The biaxial strain in the (001) plane at which Ba2HfTiO6 (Pmm2) has the wanted minimum direct gap

The question is which biaxial strain in the (001) plane gives Ba2HfTiO6 (Pmm2) a minimum direct gap of 2.634 eV, to within 0.020 eV. I answered it with PBE calculations in GPAW. The crystal structures used here were relaxed with r2SCAN first. Runs are only available at -1.2, 0, +1.2 and +2.4 %.

I started at -1.2 % and got 2.779 eV. The value from the first run, at the edge of the available settings, is too high. That leaves one direction only, and +1.2 % gives 2.602 eV. The target is bracketed by -1.2 % and +1.2 %. At 0 %, between them, the result is 2.683 eV. There is no setting that hits 2.634 eV. It falls between the results of the adjacent settings 0 % and +1.2 %, both outside the tolerance. Closest: +1.2 %, with 2.602 eV. By linear interpolation the target corresponds to about +0.7 %.